Which biaxial strain in the (0001) plane gives PtIrO4 (P-3m1) a density of 10.78 g/cm³, within 0.01 g/cm³, is the question here, and calculations with r2SCAN+rVV10 in VASP 6.6.1 settle it. Only the settings -1.6, -0.8, 0, +0.8 and +1.6 % enter the calculations, so the answer must come from among them.

Starting at 0 %, we find 10.89 g/cm³. The value so far is too high. Since stretching a crystal usually lowers its density, the search moves to +1.6 %, which gives 10.78 g/cm³. The value now falls within the tolerance, which ends the search after two runs.